This search looks for the biaxial strain in the (0001) plane that gives Mg2ZnO3 (P-3m1) a maximum zone-centre phonon frequency without LO shift of 642.3 cm⁻¹, within 1.0 cm⁻¹. Each run is a calculation with PBEsol in VASP. The calculations could be run only at -2.4, -1.6, -0.8 and 0 %.

A first run at -1.6 % returns 633.1 cm⁻¹. So far the value is too low. To learn which way to move, we also run at 0 %. That gives 614.7 cm⁻¹. Drawing a straight line through the last two results points to about -2.40 %. The closest setting we can use is -2.4 %. It gives 642.5 cm⁻¹. That counts as a match for 642.3 cm⁻¹. The search stops after three runs.

The table that follows sums up the runs, from first to last.

```
strain (%)  max. phonon at Γ, no LO shift (cm⁻¹)
-1.6                                       633.1
0                                          614.7
-2.4                                       642.5
```